We want the share of Cu replaced by Cd at which CuCSN (R3m) has a lattice parameter a of 3.7943 Å, give or take 0.0020 Å. The runs below use r2SCAN+D3(BJ) in the unnamed code. The settings available are 0, 6.25, 12.5 and 25 %. No other values can be run.

The run at 0 % is the starting point, and it yields 3.7505 Å. Too low on the first try, and that try was already at one end of the range. So the remaining candidates all lie on one side, and the next run uses 12.5 %, giving 3.8013 Å. Between 0 % and 12.5 % the value crosses the target, so 6.25 % is next. It comes out at 3.7955 Å. That is within the tolerance, so the search stops here. An interpolation between the runs puts exactly 3.7943 Å near 6.08 %.